### On the strain along [001] under uniaxial stress required for a given effective hole mass in ZrTiO4 (I-4m2)

At which strain along [001] under uniaxial stress does the effective hole mass of ZrTiO4 (I-4m2) reach 3.6 mₑ, within 0.1 mₑ? This was determined by PBE calculations in VASP. The available settings are limited to -3, 0, +1.5 and +3 %.

A first calculation at +1.5 % gives a value of 3.2 mₑ.

This is below the target. Since a single run does not show which direction to take, a second run is made at 0 %, giving 2.9 mₑ.

According to a straight line through the last two values, the target should be met at roughly +3.5 %. The run at +3 %, the nearest setting available, gives 3.7 mₑ.

As this lies within the tolerance around the target value, 3.6 mₑ, the search stops here after three runs.